### A target effective hole mass among crystals of space group P-6m2

We screen 12 crystals of space group P-6m2 for an effective hole mass of 0.553 mₑ, with a tolerance of 0.060 mₑ. Each calculation uses PBEsol in SIESTA and treats a single candidate. The following table lists the minimum direct gap of every candidate from earlier calculations.

```
candidate  minimum direct gap (eV)
Sc2AlInO6                    2.722
Sc2AlAs2P                    0.369
KZnSb                        0.775
NaLi2CuS2                    0.743
KZnP                         1.113
Ba3SeS2                      2.319
Mg3SeS2                      2.082
La2BrNF2                     1.480
YCuSO                        1.534
Ca3SeS2                      2.510
Lu2ScGaS6                    0.569
KZnAs                        0.560
```

Earlier results for crystals of space group P-6m2 show that a larger minimum direct gap mostly goes with a larger effective hole mass. This trend guides the choice of candidates.

1. Our first candidate, Lu2ScGaS6, yields 0.273 mₑ.
2. This falls short of the target. The next candidate has a larger minimum direct gap. We choose KZnSb, with 0.775 eV, which yields 0.137 mₑ.
3. The result for KZnSb moved away from the target, against the rule of thumb. The minimum direct gap is therefore not the only factor. The search continues. Since the value is below the target, we try KZnP, with a larger minimum direct gap of 1.113 eV. This gives 0.254 mₑ.
4. We draw a straight line through the last two results. It places the target near a minimum direct gap of 1.977 eV. The nearest remaining candidate, Mg3SeS2 at 2.082 eV, gives 0.525 mₑ.

This lies within the tolerance, so this crystal is the one looked for.